## Screening crystals of two elements for a given transverse speed of sound

The aim is to find which of 10 crystals of two elements has a transverse speed of sound of 2.48 km/s, within 0.05 km/s. The transverse speed of sound is calculated with SevenNet-l3i5 in SevenNet 0.13.0, one candidate at a time. Values of the mean nearest-neighbour distance for the candidates are known from earlier calculations and are collected below.

| candidate | mean nearest-neighbour distance (Å) |
|---|---|
| Al5Ru (I4/mcm) | 2.57 |
| IrGe (C2/m) | 2.53 |
| In2Ni (I4/mcm) | 2.73 |
| Nb2As3 (C2/m) | 2.60 |
| NbP (I4_1md) | 2.54 |
| Mn5B2 (C2/c) | 2.08 |
| Ni3Pd (P6_3/mmc) | 2.52 |
| TiNi3 (Cu3Au type) | 2.55 |
| Si3Sn7 (R3m) | 2.67 |
| PtW3 (Cu3Au type) | 2.83 |

For crystals of two elements, earlier results show a general trend: where the mean nearest-neighbour distance is larger, the transverse speed of sound is mostly lower. This trend guides the choice.

The search begins with IrGe, and the calculation gives 1.86 km/s.

Since the result is below the target, a crystal with a smaller mean nearest-neighbour distance is chosen next. This is Ni3Pd, whose mean nearest-neighbour distance is 2.52 Å, and its result is 2.25 km/s.

The result lies below the target, so the search turns to Mn5B2, whose mean nearest-neighbour distance of 2.08 Å is smaller. Its calculated value is 3.16 km/s.

The search ended without a match. Judging from the results so far and the rule that guided the search, the sought crystal should have a mean nearest-neighbour distance between 2.08 Å and 2.52 Å, but none of the untried candidates falls in that range. The closest result, 2.25 km/s, belonged to Ni3Pd.